**A survey of crystals of space group Cm in search of a wanted band gap**

Which of 11 crystals of space group Cm has a band gap of 2.976 eV, within 0.100 eV? We answer this by calculating candidates one by one with PBEsol in GPAW 26.7.0. The crystal structures had been relaxed beforehand with PBE. For each candidate, the mean atomic mass is known in advance, as listed here.

```
candidate	mean atomic mass (u)
WMoSi2Ge2	80.2
Sc2AlInO6	32.8
ZrHfTi2Si8	49.2
AlGa5Sb5P	84.6
ScAl4GaIn2N8	35.3
ZnPb2Se2S	111.6
LuTa2BiSe8	114.8
LuScTa2Se8	101.1
Ti2NiMo3	73.7
AlGa2N3	34.7
GaIn4As4P	86.0
```

Since earlier results for crystals of space group Cm show that a higher mean atomic mass mostly goes with a smaller band gap, this trend serves as a guide in the search.

1. The search opens with GaIn4As4P, whose band gap is 0.000 eV.
2. Being below the target, this points to a lower mean atomic mass, so we try Sc2AlInO6 at 32.8 u. It yields 3.419 eV.
3. A linear estimate from the last two results suggests a mean atomic mass near 39.7 u. The closest remaining candidate is ScAl4GaIn2N8, at 35.3 u, which yields 1.874 eV.
4. The value lies below the target, so the next candidate should have a lower mean atomic mass. We choose AlGa2N3 (34.7 u) and obtain 2.284 eV.

A search of this kind can end without a result, and this one did. The rule that steered the search, together with the values already obtained, places the wanted mean atomic mass between 32.8 u and 34.7 u. None of the remaining candidates lies in that interval, and the closest result, 3.419 eV, belonged to Sc2AlInO6.